Finding the biaxial strain in the (0001) plane that gives NbWTeSe3 (P3m1) the wanted density of states near the Fermi level

For NbWTeSe3 (P3m1), we look for the biaxial strain in the (0001) plane at which the density of states near the Fermi level comes to 0.63 states/eV per atom, allowing 0.01 states/eV per atom either way. We use LDA in SIESTA 5.4.2 for each calculation. Before these calculations, the crystal structures had been relaxed with a different method, PBE+D3(BJ). We can only run the calculations at the following settings: 0, +0.75, +1.5 and +2.25 %. Values in between are not available.

Our first run is at 0 %. It gives 0.67 states/eV per atom. Here is what we know so far: the first run used the end of the range, and its value is too high. The remaining settings all lie on one side of it. Trying +1.5 % next, we get 0.59 states/eV per atom. If we draw a straight line through the last two results, it hits the target at about +0.75 %. We run the nearest available setting, +0.75 %, and get 0.62 states/eV per atom. We have hit the target of 0.63 states/eV per atom closely enough, so no more runs are needed. In total the search took three runs.